Which biaxial strain in the (001) plane puts the mean nearest-neighbour distance of SrSnO3 (P4/mbm) at 2.159 Å, within 0.001 Å? Calculations with MACE-MPA-0+D3(BJ) in MACE settle it. Runs are only available at -2.25, -1.5, -0.75 and 0 %.

First run at 0 %, result 2.172 Å.
So far the result is too high. Because stretching a crystal usually moves its atoms apart, the setting moves to -1.5 %, which gives 2.159 Å.
That is close enough, so the search stops after two runs.